We look for the biaxial strain in the (001) plane at which Na2IBr (P4/mmm) has a mean nearest-neighbour distance of 3.057 Å. A deviation of up to 0.002 Å is accepted. Each run is a PBE+D3(BJ) calculation with CP2K. Runs are only possible at -1.5, -1, -0.5 and 0 %.

At 0 %, the first calculation gives 3.080 Å. The search stands at a value that is too high. It is known that stretching a crystal usually moves its atoms apart. Following that, the next setting is −0.5 %. It gives 3.071 Å. Drawing a straight line through the last two results gives about −1.28 %. The next run is at −1.5 %, the nearest option. The result is 3.040 Å. A linear estimate from the last two points puts the target near −0.95 %. We run −1 %, the closest setting. It gives 3.056 Å. That is within the tolerance of the target. The search ends here.

The runs above are summed up in the next table. Rows follow the order of the runs.

```
strain (%)  mean nearest-neighbour distance (Å)
0                                         3.080
−0.5                                      3.071
−1.5                                      3.040
−1                                        3.056
```